# Screening crystals of space group P-43m that contain arsenic for a target formation energy

Using UPET 0.3.1 and PET-OMat-S+D3(BJ), the formation energy of 11 crystals of space group P-43m that contain arsenic is calculated candidate by candidate until one reaches -0.3000 eV/atom within 0.0100 eV/atom. From earlier calculations we already have the volume per atom for every candidate:

```
candidate  volume per atom (Å³)
Ga4SbAs3                  24.39
In4SbAs3                  30.18
Ga4As3P                   22.23
Al4Sb3As                  27.45
In4AsP3                   26.30
Ga3InAs4                  24.34
In4As3P                   27.82
Al4AsP3                   20.85
Al4SbAs3                  24.30
Al4As3P                   22.10
In4Sb3As                  33.40
```

Since earlier results for crystals of space group P-43m that contain arsenic show that a larger volume per atom mostly comes with a higher formation energy, the volume per atom serves as a guide. We begin with In4Sb3As and obtain -0.0545 eV/atom. To bring the result down, the search picks a crystal with a smaller volume per atom: Al4Sb3As (27.45 Å³). It gives -0.1258 eV/atom. Too high, then. Next is Ga4As3P, whose volume per atom of 22.23 Å³ is smaller, and it yields -0.3123 eV/atom. As the value falls short of the target, the next candidate should have a larger volume per atom. This is Al4SbAs3, at 24.30 Å³, which gives -0.2970 eV/atom. Since this crystal meets the target, the search is complete after four runs.